Task: find which of 10 crystals that contain indium has a longitudinal speed of sound of 5.132 km/s, within 0.090 km/s. Longitudinal speed of sound is calculated one candidate at a time with PBEsol in VASP. Earlier calculations provide the following mean nearest-neighbour distances for the candidates.

| candidate | structure | mean nearest-neighbour distance (Å) |
|---|---|---|
| Al3InAs2N2 | P-4m2 | 2.16 |
| In3Ir2 | P-3m1 | 2.72 |
| AlIn4P5 | I-4m2 | 2.49 |
| Ga2InAsP2 | Imm2 | 2.40 |
| Ga5InSb6 | P3m1 | 2.66 |
| YInO3 | R32 | 2.18 |
| AlInSe3 | R3c | 2.56 |
| AlGaInAs3 | P3m1 | 2.50 |
| NaInSe2 | R-3m | 2.82 |
| In2Ni6C | Fm-3m | 2.06 |

Among crystals that contain indium, a larger mean nearest-neighbour distance has mostly gone with a lower longitudinal speed of sound in earlier results. The search uses this to choose candidates.

First run: YInO3, giving 6.201 km/s. AlIn4P5 follows, chosen for its larger mean nearest-neighbour distance of 2.49 Å. Result: 5.163 km/s. The result lies within the tolerance, so the search stops at this crystal.